### Tuning MnFeAs (P4/nmm) to a target maximum atomic spin moment by way of the strain along [110] under uniaxial stress

Target: a maximum atomic spin moment of 3.503 μB for MnFeAs (P4/nmm), within 0.007 μB, to be reached by adjusting the strain along [110] under uniaxial stress. Runs use PBE in SIESTA 5.4.2. Runs are possible only at -1.5, 0, +1.5 and +3 %.

First run at +3 % gives 3.565 μB.

First run at an end of the range: too high. Remaining settings all lie on one side, and +1.5 % is next, with 3.505 μB.

Close enough to 3.503 μB, and the search stops here.